The density of Co3NiSi8 (R-3m) was to be brought to 4.92 g/cm³, within 0.01 g/cm³, by choice of the biaxial strain in the (10-10) plane. The runs used PBE in VASP. Only the settings -2, -1, 0, +1 and +2 % were available for the runs.

At +2 %, the first run gave 4.83 g/cm³. Because stretching a crystal usually lowers its density and the value so far was too low, the setting 0 % was tried next. It gave 4.94 g/cm³.

The runs at 0 % and +2 % lay on either side of the target, so +1 % came next, with 4.88 g/cm³. The search stopped here with no setting inside the tolerance. The target, 4.92 g/cm³, lay between the results of the adjacent settings 0 % and +1 %, and neither was within the tolerance. Of the two, 0 % was closer, with 4.94 g/cm³. A straight line between the results met the target at about +0.3 %.